For CdO (wurtzite), the share of Cd replaced by Mg that gives a mean nearest-neighbour distance of 2.14 Å, within 0.01 Å, is sought with SevenNet-0 calculations in SevenNet. Available settings for runs: 0, 25, 50, 75 and 100 %, and none in between.

At 100 %, the result is 1.99 Å. The first run used the extreme setting and gave a value that is too low, so only settings on one side remain. The next is 75 %, which gives 2.01 Å. The last step went the right way but not far enough. At 50 %, further on, the result is 2.05 Å. Right direction, too short a step. The next run, at 0 %, gives 2.23 Å. The last two runs, joined by a straight line, point to about 25 %. 25 % is the closest available and gives 2.14 Å. That meets the target of 2.14 Å within tolerance. The search stops here, after five runs.

Every run described, listed in order:

| share replaced (%) | mean nearest-neighbour distance (Å) |
|---|---|
| 100 | 1.99 |
| 75 | 2.01 |
| 50 | 2.05 |
| 0 | 2.23 |
| 25 | 2.14 |